Which of 9 films with (110) faces has a density of states near the Fermi level of 0.332 states/eV per atom, within 0.030 states/eV per atom? The density of states near the Fermi level is calculated for one candidate at a time. The calculations use optB88-vdW in SIESTA 5.4.2. Earlier calculations give the mean nearest-neighbour distance of each candidate. The table lists them.

| candidate | crystal structure | film | mean nearest-neighbour distance (Å) |
|---|---|---|---|
| NiPtRu2(110) | Pmmm | 8.7 Å | 2.5465 |
| IrTe2(110) | C2/m | 9.3 Å | 2.6178 |
| CoNiCu(110) | Imm2 | 10.1 Å | 2.4451 |
| Ni3Sn4(110) | C2/m | 7.6 Å | 2.5694 |
| ZnCu(110) | CsCl type | 8.2 Å | 2.5561 |
| CdAg2(110) | Immm | 9.8 Å | 2.9512 |
| YSb(110) | rock salt | 10.8 Å | 3.0507 |
| RhO2(110) | rutile | 6.3 Å | 1.9625 |
| TiMoSi2(110) | P2_1/m | 9.2 Å | 2.4820 |

For films with (110) faces, earlier results link two properties. When the mean nearest-neighbour distance is larger, the density of states near the Fermi level is mostly lower. The search follows this trend.

First comes IrTe2(110). Its result is 0.569 states/eV per atom.

The value is too high. The next crystal, CdAg2(110), has a larger mean nearest-neighbour distance: 2.9512 Å. It gives 0.343 states/eV per atom.

This is the crystal we were looking for.